The question is which biaxial strain in the (0001) plane gives LiCuS (P6_3/mmc) a minimum direct gap of 0.860 eV, within 0.010 eV. It was answered by calculations with PBE+D3 in CP2K 2026.2. Bear in mind that we can only look at 0, +1, +2 and +3 %, since those are the settings for which runs can be done here.

A first calculation at +2 % yields 0.776 eV. That is too low, and one run alone does not show which way to move, so a second run was made at 0 %. It gives 0.930 eV. A straight-line estimate through the last two runs lands at about +0.9 %. Since +1 % is the nearest available setting, that was run next, giving 0.856 eV. That meets the target within the tolerance, which ends the search after three runs.